The search described here concerns the strain along [0001] under uniaxial stress at which the transverse strain of GdGa3O6 (R3) attains -0.222 %, allowing a deviation of 0.050 %. It relies on calculations with PBEsol, run in the unnamed plane-wave code. For this purpose, computations are limited to the values -2.4, -1.2, +1.2 and +2.4 %.

The search begins at -1.2 %, where the result is 0.270 %. It is known that a crystal that is stretched in one direction usually shrinks across it. As the value at this stage is too high, the search proceeds to +2.4 %, which gives -0.498 %.

The last two runs, joined by a straight line, indicate the target at roughly +1.1 %. The closest setting that can be used is +1.2 %, where the result is -0.255 %. This value lies within the tolerance, and the search concludes.